Tuning the mean nearest-neighbour distance of InN (wurtzite) by biaxial strain in the (0001) plane

Task: find the biaxial strain in the (0001) plane at which the mean nearest-neighbour distance of InN (wurtzite) reaches 2.188 Å, within 0.001 Å. Calculations with MACE-MPA-0 in MACE answer this. Runs are possible only at 0, +0.5, +1 and +1.5 %.

Run one: +1.5 %, giving 2.199 Å. Because stretching a crystal usually moves its atoms apart, a value that is too high calls for a move toward +0.5 %. There the result is 2.194 Å. The last step went the right way but not far enough. Next comes 0 %, further on. It gives 2.188 Å. Close enough to 2.188 Å. The search stops after three runs.